# Among crystals of space group P6_3/mmc, one crystal with the wanted density of states near the Fermi level

Which of 11 crystals of space group P6_3/mmc has a density of states near the Fermi level of 0.724 states/eV per atom, within 0.020 states/eV per atom? The density of states near the Fermi level is calculated with r2SCAN+rVV10 in VASP 6.6.1, one candidate at a time. Before these calculations, the structures were relaxed with PBE, which is not the method used here.

For all candidates the mean atomic mass is known in advance, as listed here.

```
candidate  mean atomic mass (u)
TiAs                      61.39
Co3Ir                     92.25
TiSb                      84.81
CsCuCl3                   60.56
MnAlNi                    46.87
InNiAg                    93.79
TiNb2C                    61.42
La2Ru2I                  121.37
TiC                       29.94
ZrNb2C                    72.26
TiP                       39.42
```

For crystals of space group P6_3/mmc, previous results indicate that the density of states near the Fermi level is mostly higher where the mean atomic mass is higher. Candidates are chosen accordingly. Starting with TiP, the result is 0.384 states/eV per atom. The result falls short of the target, so the search turns to a higher mean atomic mass. With ZrNb2C, whose mean atomic mass is 72.26 u, the value is 0.947 states/eV per atom. Drawing a straight line through the two latest results gives a mean atomic mass of about 59.25 u. CsCuCl3, with 60.56 u, is closest among those left and yields 0.749 states/eV per atom. The value lies above the target. The next candidate has a lower mean atomic mass: MnAlNi, at 46.87 u, which gives 0.434 states/eV per atom. The search ends here without a match. On the results so far and the rule guiding the search, the sought crystal should have a mean atomic mass between 46.87 u and 60.56 u, but none of the untried candidates falls in that range. The nearest result was that of CsCuCl3, at 0.749 states/eV per atom.